### Steering the minimum direct gap of AsP (single layer) with the biaxial strain in its plane

Which biaxial strain in its plane puts the minimum direct gap of AsP (single layer) at 1.53 eV, allowing 0.02 eV either way? Runs with HSE06@PBE in GPAW provide the answer. The geometries used here were relaxed in advance with PBEsol. Runs were possible at a fixed set of values, namely -1.5, -0.75, 0, +0.75 and +1.5 %.

The search begins at 0 %, which gives 1.35 eV. So far the value is too low. To learn which way to move, we also run at -0.75 %. That gives 1.25 eV. A straight line through the last two runs reaches the target at about +1.35 %. The nearest available setting is +1.5 %, which gives 1.53 eV. That counts as a match for 1.53 eV. The search stops after three runs.